Choosing the pressure at which As4SeO (Pc) attains a required change in volume per atom

For As4SeO (Pc), which pressure gives a change in volume per atom of −2.89 %, within 0.30 %? We answer this with calculations in VASP, using r2SCAN+D3(BJ). The choice of settings is limited to 1, 2, 3 and 4 GPa, and no further values can be calculated.

The first run, at 2 GPa, gives −5.07 %. That is too low, and one run does not show which way to go, so a second run is made at 4 GPa. It gives −8.58 %.

From the last two runs, a linear estimate places the target near 0.8 GPa. The run at 1 GPa, the nearest available, yields −2.85 %. That is close enough to the target to count, and the search ends here.

Taken together, the runs form the table below, arranged in the order in which they were made.

```
pressure (GPa)  change in volume (%)
2                              −5.07
4                              −8.58
1                              −2.85
```